### Choosing the biaxial strain in the (0001) plane at which CuH (wurtzite) attains a required effective electron mass

For CuH (wurtzite), which biaxial strain in the (0001) plane gives an effective electron mass of 0.416 mₑ, within 0.009 mₑ? We answer this with calculations in SIESTA 5.4.2, using PBEsol+D3. The calculations use structures that had previously been relaxed with PBEsol. Runs are possible at -1.2, 0, +1.2 and +2.4 % and at no other settings.

Starting at +2.4 %, we obtain 0.163 mₑ.

With the first run already at an end of the range and its value too low, there was just one direction left to go. Moving that way to 0 % gave 0.416 mₑ.

That is close enough to the target to count, and the search ends here.